Runs in VASP 6.6.1 with PBEsol are used to find the biaxial strain in the (110) plane at which the density of Nd2NiO4 (I4/mmm) comes to 7.971 g/cm³, to within 0.020 g/cm³. Calculations are limited to -2, -1, 0, +1 and +2 %.

At +2 %, the first calculation gives 7.633 g/cm³. So far the result is too low. It is known that stretching a crystal usually lowers its density. The search therefore moves to 0 %, which gives 7.851 g/cm³. A straight line through the last two runs reaches the target at about -1.1 %. The nearest available setting, -1 %, gives 7.965 g/cm³. That meets the target of 7.971 g/cm³ within the tolerance, so no further runs are needed.